How the biaxial strain in the (001) plane sets the band gap of NbBiBr8 (C2/m)

We want to find the biaxial strain in the (001) plane at which the band gap of NbBiBr8 (C2/m) reaches 1.40 eV, within 0.01 eV. To answer this, we run HSE06@PBE calculations in GPAW 26.7.0. All structures had first been relaxed with PBE+D3(BJ), and the calculations were then done on those structures. We are restricted here to a fixed set of settings, namely -1.5, -0.75, 0, +0.75 and +1.5 %.

Our starting point is 0 %. There the result is 1.44 eV.
The result exceeds the target, and we do not yet know which way to go. So we try -0.75 %, where the value is 1.47 eV.
Fitting a straight line to the last two points, we expect the target at roughly +1.00 %. The closest available choice, +0.75 %, yields 1.41 eV.
That lies close enough to the target of 1.40 eV, and the search is complete after three runs.